# AlAs (zinc blende): adjusting thickness of a film with (110) faces to reach a chosen band gap

The question here is which thickness of a film with (110) faces gives AlAs (zinc blende) a band gap of 0.969 eV, within 0.030 eV. We calculate the band gap with PBE, using VASP. Our runs are limited to the settings 6.1, 10.1, 14.2 and 18.2 Å.

We start at 10.1 Å and obtain 0.814 eV.
The result falls short of the target. To find the direction, we need a second run, and at 18.2 Å it gives 0.972 eV.
Since the value is within the tolerance, the search ends.